## Locating a target band gap among crystals that contain zinc

Suppose we need a crystal with a band gap of 1.95 eV, within 0.08 eV, from a set of 12 crystals that contain zinc. Calculations with PW91 in GPAW 26.7.0 are done for one candidate after another. The table below lists the mean nearest-neighbour distance of each candidate, taken from earlier calculations.

| candidate | structure | mean nearest-neighbour distance (Å) |
|---|---|---|
| ZnCu2GeTe4 | I-42m | 2.600 |
| LiZn | Cmmm | 2.637 |
| ZnCdTe2 | P-4m2 | 2.726 |
| ZnS | zinc blende | 2.354 |
| Zn4TeSeS2 | P3m1 | 2.412 |
| TiZn | CsCl type | 2.719 |
| ScZn2Ni | Heusler | 2.677 |
| MgZn2CdO4 | Pm | 2.013 |
| LiZnN | half-Heusler | 2.134 |
| KZn2Ga2 | P4/nmm | 2.807 |
| ZnCd3Te4 | P3m1 | 2.784 |
| MgZnO2 | I-42d | 1.988 |

Since earlier results for crystals that contain zinc show that a larger mean nearest-neighbour distance mostly goes with a smaller band gap, this trend serves as a guide in the search.

We begin with Zn4TeSeS2, which gives 0.24 eV. This is too low, so we turn to a crystal with a smaller mean nearest-neighbour distance: MgZn2CdO4, with 2.013 Å. It gives 0.77 eV. That falls short, so a crystal with a smaller mean nearest-neighbour distance is next. For MgZnO2, with a mean nearest-neighbour distance of 1.988 Å, we find 2.00 eV. This crystal is the one we were looking for, found after three runs.